**Which pressure gives C (diamond) the wanted lattice parameter a**

The task was to set the pressure so that C (diamond) had a lattice parameter a of 3.534 Å, within 0.001 Å. Calculations with PBEsol in VASP 6.6.1 answered it. The available settings were 0, 3, 6, 9 and 12 GPa. No others could be used.

A first run at 0 GPa came out at 3.557 Å.

Pressure usually shortens the lattice parameters. The value so far was too high, so this fixed the side to search. We ran 3 GPa and obtained 3.549 Å.

A straight line through the last two runs reached the target at about 8.6 GPa. The nearest available setting was 9 GPa. It gave 3.534 Å.

This was within the tolerance. The search stopped.